At which pressure does the volume per atom of NbSiC2 (P6_3mc) come to 11.188 Å³, within 0.050 Å³? I answered this with PBEsol calculations in the unnamed plane-wave code. The settings are limited to 0, 5, 10 and 20 GPa, so any run has to use one of them.

The first run, at 0 GPa, gave 12.176 Å³. At this point the result was too high. It is known that pressure lowers the volume per atom, and that told me which side to search on. The next setting was 10 GPa, with a result of 11.632 Å³.

A straight line through the last two runs reaches the target at about 18.2 GPa. The nearest setting available is 20 GPa, and it gave 11.188 Å³. Since this lies within the tolerance, no further runs were needed. The search took three runs in total.